For Al3SbAs2 (I-4m2), the aim is to find the strain along [001] under uniaxial stress at which the volume per atom becomes 25.024 Å³, within 0.010 Å³. This was done with r2SCAN, using the unnamed plane-wave code. Keep in mind that we can run it at -1.5, -0.75, 0, +0.75 and +1.5 %, and at no other setting.

The first run was at 0 %, with a result of 24.954 Å³.

Up to now the value is too low. It is known that stretching a crystal usually gives it more volume. Following that, the search moves on to +0.75 %, where the result is 25.022 Å³. This result is close enough to 25.024 Å³, so no further runs are needed. The search took two runs in total.